The aim is to find, among 10 films that contain arsenic, a crystal whose ionisation energy is 4.87 eV within 0.02 eV. We calculate one candidate after another, using PBE in GPAW with local orbitals. The calculations start from structures that had already been relaxed with PBEsol.

The table below gives the band gap for each candidate, as obtained in earlier calculations.

| candidate | crystal structure | film | band gap (eV) |
|---|---|---|---|
| Ga3As2P(100) | Imm2 | 7.9 Å | 1.1 |
| CdGeAsP(11-20) | R3m | 8.2 Å | 0.5 |
| Al2GaAsP2(010) | Imm2 | 11.7 Å | 1.1 |
| Ga2AsP(11-20) | R3m | 3.9 Å | 1.8 |
| Al3Ga2As2P3(010) | Cm | 3.9 Å | 2.0 |
| Ga2SbAs(11-20) | R3m | 4.2 Å | 1.3 |
| Al3SbAs2(100) | Imm2 | 4.1 Å | 1.8 |
| In3SbAs2(11-20) | P3m1 | 6.6 Å | 0.4 |
| GaInAsN(11-20) | P3m1 | 3.8 Å | 2.0 |
| Cd2AsI(11-20) | R3m | 4.5 Å | 2.2 |

Within films that contain arsenic, earlier results show the band gaps and ionisation energies mostly rising together, with a larger band gap usually meaning a higher ionisation energy. This is what guides our choice.

1. The first candidate is Al3SbAs2(100), and its ionisation energy comes out as 5.27 eV.
2. The result is above the target, so we pick a crystal with a smaller band gap. CdGeAsP(11-20), at 0.5 eV, gives 4.99 eV.
3. Too high, so we move to a smaller band gap and try In3SbAs2(11-20) (0.4 eV). Its result is 4.68 eV.

No untried candidate has a band gap between 0.4 eV and 0.5 eV, which is where the results so far and the search rule place the wanted crystal. The search therefore closes here, after three runs, with CdGeAsP(11-20)'s 4.99 eV as the closest result.